Out of 13 films that contain aluminium, one with a work function of 4.293 eV is wanted, within 0.050 eV. The work function of each candidate is calculated separately, with PBEsol in GPAW 26.7.0. The following table gives the mean nearest-neighbour distance of the candidates, based on earlier calculations.

| candidate | crystal structure | film | mean nearest-neighbour distance (Å) |
|---|---|---|---|
| AlBP2(100) | C2/m | 17.6 Å | 2.01 |
| Sc3Al(0001) | P6_3/mmc | 5.0 Å | 2.92 |
| Al3Ni2Pt(010) | Cmmm | 6.2 Å | 2.50 |
| Al3Ag(111) | – | 9 Å, Ag at the surface | 2.82 |
| AlGa(100) | C2/m | 4.7 Å | 2.86 |
| Li3Al2(10-11) | R-3m | 11.1 Å | 2.73 |
| TaAl2Pt(010) | Pmc2_1 | 17.0 Å | 2.67 |
| AlNi3(111) | Cu3Au type | 4.1 Å | 2.42 |
| Al2CoAg(110) | P4mm | 4.5 Å | 2.45 |
| Mn2AlB2(100) | Cmmm | 8.6 Å | 2.00 |
| AlFeCo2(110) | Heusler | 6.0 Å | 2.40 |
| AlCuAg(11-20) | P3m1 | 7.0 Å | 2.53 |
| AlAg(11-20) | R-3m | 7.3 Å | 2.72 |

Among films that contain aluminium, a larger mean nearest-neighbour distance has mostly gone together with a smaller work function in earlier results, and the search uses this to choose the next candidate.

1. First, AlBP2(100) is calculated, giving 5.317 eV.
2. That is too high. A candidate with a larger mean nearest-neighbour distance is needed, so AlCuAg(11-20) (2.53 Å) comes next and gives 4.259 eV.

This is the crystal the search was looking for.